The question is which biaxial strain in the (001) plane brings the strain normal to the plane of AlF3 (ReO3 type) to 0.557 % within 0.050 %. It is answered by runs with r2SCAN in GPAW. The available settings are limited to -2, -1, +1 and +2 %.

At +2 %, the first calculation gives -0.505 %. So far the value is too low. It is known that a crystal that is stretched in a plane usually gets thinner across it. This points to +1 % as the next setting. The result is -0.250 %.

Joined by a straight line, the last two runs reach the target at about -2.2 %. So the next run is at -2 %, the nearest setting available. It gives 0.587 %. This lies within the tolerance. The search ends after three runs.